We want a volume per atom of 10.025 Å³ for WN (WC type), within 0.020 Å³. The setting to change is the biaxial strain in the (0001) plane. All runs are LDA calculations in the unnamed code. Only a fixed set of settings can be used. These are -1, 0, +1 and +2 %.

The first setting is 0 %. It gives 9.888 Å³.

The last run gives a value that is too low. The next setting follows from the fact that stretching a crystal usually gives it more volume. It is +2 %, and it gives 10.137 Å³.

The linear estimate from the last two runs is about +1.1 %. The closest setting we can use is +1 %. There the result is 10.014 Å³.

That is within the tolerance, so the search stops here.